Using PBE in GPAW 26.7.0, I searched for the biaxial strain in the (10-10) plane at which SiGe (P-6m2) has a band gap of 0.306 eV, with a tolerance of 0.006 eV. Because the available runs cover just -1.5, -1, -0.5 and 0 %, the question can only be answered to the resolution of these settings.

The search began with a run at -1.5 %, giving 0.216 eV. The first run used the setting at one end of the available range, and the value it gave was too low. This meant that only the settings on one side of it were left to try, so the next run used -1 %, which gave 0.280 eV. The value moved towards the target without reaching it, so 0 % was tried next and gives 0.329 eV. The last two runs, joined by a straight line, point to about -0.47 %. At -0.5 %, the closest setting to that, the value is 0.307 eV. This is within the tolerance, so the search ended here.